The task is to find which of 14 crystals of space group P3m1 that contain bromine comes to a density of states near the Fermi level of 0.20 states/eV per atom, allowing 0.03 states/eV per atom. The candidates are calculated with PBE+D3(BJ) in VASP 6.6.1, one at a time. The table below lists the volume per atom of each candidate, taken from earlier calculations.

| candidate | volume per atom (Å³) |
|---|---|
| NbSbBr | 23.046 |
| NbPBr | 20.032 |
| InCuBr4 | 25.885 |
| VAsBr | 19.381 |
| ZrTiBr2 | 22.422 |
| NbBrN | 17.128 |
| CdHgAsBr | 31.809 |
| Be2BiBr | 22.736 |
| NbAsBr | 21.107 |
| Zn2BiBr | 30.522 |
| InAgBr4 | 27.329 |
| AuSbPBr | 25.334 |
| NbBiBr | 24.189 |
| InAuAsBr | 30.207 |

Among crystals of space group P3m1 that contain bromine, the density of states near the Fermi level has mostly been found to decrease as the volume per atom becomes larger in earlier results, so this helped decide which candidate to try next.

The first calculation is for InAgBr4 and gives 0.93 states/eV per atom.

The value is too high. The next choice is therefore CdHgAsBr, which has a larger volume per atom of 31.809 Å³, and its result is 0.13 states/eV per atom.

A linear estimate points to a volume per atom of about 31.417 Å³. Among the remaining crystals, Zn2BiBr is closest (30.522 Å³). For it, 0.18 states/eV per atom is found.

This is within the tolerance of the target, so this crystal is the one that was looked for.